The task here is to find the pressure at which the density of CuI (zinc blende) comes to 5.65 g/cm³, within 0.04 g/cm³. We answer it by calculation with PBE in Quantum ESPRESSO. For this question the available settings are 0, 2, 4 and 8 GPa, and the answer must be drawn from among them.

At 2 GPa, the starting point, the result is 5.91 g/cm³. It helps here to recall that pressure raises the density. The value obtained so far is too high, so the next run uses 0 GPa, on the side this indicates, and yields 5.65 g/cm³. The run at 0 GPa, giving 5.65 g/cm³, meets the target of 5.65 g/cm³. In all, two runs were needed.